Among 16 films that contain phosphorus, a crystal is sought whose electron affinity is 3.68 eV, within 0.06 eV. Each candidate is calculated in turn with PBEsol+D3, using GPAW. The crystal structures had been relaxed beforehand with a different method, PBEsol. The band gap of every candidate is known from previous calculations and is tabulated as follows.

| candidate | crystal structure | film | band gap (eV) |
|---|---|---|---|
| Ga3AsP2(100) | Imm2 | 3.9 Å | 1.763 |
| Al4As3P(10-10) | – | 14 Å, P at the surface | 1.508 |
| Cd2PI(11-20) | P3m1 | 8.7 Å | 1.337 |
| ZnSnP2(110) | I-42d | 4.0 Å | 1.113 |
| In3SbAsP(010) | Cm | 8.7 Å | 0.975 |
| Al2PN(11-20) | P3m1 | 6.9 Å | 1.481 |
| BP(110) | zinc blende | 6.4 Å | 0.529 |
| Ga3SbAsP(11-20) | P3m1 | 4.1 Å | 1.532 |
| AlGaAsP(010) | Pmc2_1 | 20.4 Å | 0.950 |
| Al2BAs2P(010) | – | 11 Å, P at the surface | 0.579 |
| Ga5As3P2(010) | Cm | 5.9 Å | 0.206 |
| AlGaPN(11-20) | P3m1 | 3.5 Å | 2.502 |
| Al2InAsP2(11-20) | P3m1 | 10.0 Å | 0.922 |
| AlGa2In3As3P3(010) | Cm | 6.1 Å | 0.430 |
| BPC2(110) | – | 11 Å, B at the surface | 0.372 |
| Al3Sb2P(100) | Imm2 | 10.5 Å | 0.600 |

Earlier results for films that contain phosphorus show that those with a larger band gap mostly have a smaller electron affinity. This guides the choice of candidates.

The first candidate is AlGa2In3As3P3(010), whose electron affinity comes out as 4.78 eV. The value lies above the target. The next candidate has a larger band gap: Ga3AsP2(100), at 1.763 eV, which gives 3.64 eV. This matches the target of 3.68 eV within the tolerance, so the search is complete.